Task: find the biaxial strain in the (111) plane at which the density of BAs (zinc blende) reaches 5.087 g/cm³, within 0.020 g/cm³. Calculations use r2SCAN in VASP. The calculations cover -2.4, -1.2, 0, +1.2 and +2.4 %. No other settings are available.

We begin at 0 % and get 5.192 g/cm³.

The value so far is too high. Since stretching a crystal usually lowers its density, the next setting is +1.2 %. It gives 5.083 g/cm³. That meets the target of 5.087 g/cm³ within the tolerance. No further runs are needed.